### Which of the films that contain carbon has the wanted work function

This part records a search among 8 films that contain carbon for a work function of 3.56 eV, within 0.03 eV. Each candidate was calculated on its own with PBEsol in VASP.

Earlier calculations give the mean nearest-neighbour distance for all candidates. I list them below.

```
candidate	crystal structure	film	mean nearest-neighbour distance (Å)
Hf2TiC3(10-10)	P-3m1	5.5 Å	2.070
ZrHfCN(11-20)	P3m1	6.4 Å	2.134
Ti2WMoC4(010)	C2/m	7.6 Å	2.076
ZrHf2CN2(010)	Imm2	6.8 Å	2.207
NbVC2(11-20)	P-6m2	7.6 Å	1.954
TaNbC2(11-20)	P-6m2	9.2 Å	2.083
Ta2NbC3(001)	Cmcm	8.9 Å	2.126
Hf3C2N(001)	I4/mmm	6.9 Å	2.227
```

I chose candidates using a trend from earlier results for films that contain carbon. Within this group, a larger mean nearest-neighbour distance is mostly accompanied by a smaller work function. For the first candidate, NbVC2(11-20), I obtained 3.90 eV. That is too high, so I moved to a crystal with a larger mean nearest-neighbour distance: Hf2TiC3(10-10), at 2.070 Å. It gave 3.77 eV. Too high. I picked Ta2NbC3(001) next, with a larger mean nearest-neighbour distance of 2.126 Å, and obtained 3.64 eV. A straight line through the last two results puts the target at a mean nearest-neighbour distance of about 2.160 Å. Of the candidates left, ZrHfCN(11-20) comes nearest with 2.134 Å, and it gave 3.55 eV. Since this result is within the tolerance, I stopped here. This is the crystal the search was for.